We want the share of O replaced by N at which NbVO5 (Cc) has a gap between filled and empty levels of 1.333 eV, to within 0.030 eV. The runs below use r2SCAN in the unnamed code. Keep in mind that the geometries come from an earlier relaxation with PBEsol. Only the settings 0, 3.33, 5 and 10 % can be used here, so any value in between has to be judged from these runs.

At 10 %, the result is 0.997 eV. We began at the edge of the range of settings, and the value fell short. The search can only continue on the remaining side, and the next candidate is 5 %, giving 1.247 eV.

The last two runs suggest, by a straight line, a setting of about 3.3 %. At 3.33 %, the closest available, the result is 1.323 eV. That meets the target within the tolerance, which ends the search after three runs.